Screening crystals of space group P1 for a target band gap

Aim: find which of 11 crystals of space group P1 has a band gap of 4.53 eV, within 0.10 eV. The band gap is calculated with PBEsol in VASP 6.6.1, one candidate at a time.

Known mean atomic mass of the candidates:

\begin{tabular}{lr}
\hline
candidate & mean atomic mass (u) \\
\hline
GaAlN2 & 31.2 \\
Nb2GeSb4 & 106.5 \\
Ga3As2P & 65.0 \\
InGeCl5 & 52.1 \\
MgO & 20.2 \\
LaB2Sb3 & 87.6 \\
Al & 27.0 \\
SiGe3 & 61.5 \\
Mg7ZnS8 & 30.7 \\
Ga3Au10Sn3 & 158.4 \\
CuMo7S16 & 52.0 \\
\hline
\end{tabular}

Earlier data on crystals of space group P1: mean atomic mass and band gap mostly move in opposite directions. So a higher mean atomic mass points to a smaller band gap. This guides the selection.

1. First candidate: Ga3Au10Sn3. Its band gap comes out at 0.00 eV.
2. This is too low. The next choice is SiGe3, whose mean atomic mass is lower, at 61.5 u. It gives 3.71 eV.
3. A straight line through the last two results puts the target at a mean atomic mass of about 40.1 u. Of the candidates left, GaAlN2 comes nearest with 31.2 u, and it gives 2.94 eV.
4. The result for GaAlN2 moved away from the target. This goes against the rule of thumb. So the mean atomic mass is not all that counts. The search goes on. Since the value is too low, the next candidate should have a lower mean atomic mass. We take MgO (20.2 u) and find 4.53 eV.

It meets the target of 4.53 eV within the tolerance. The search stops after four runs.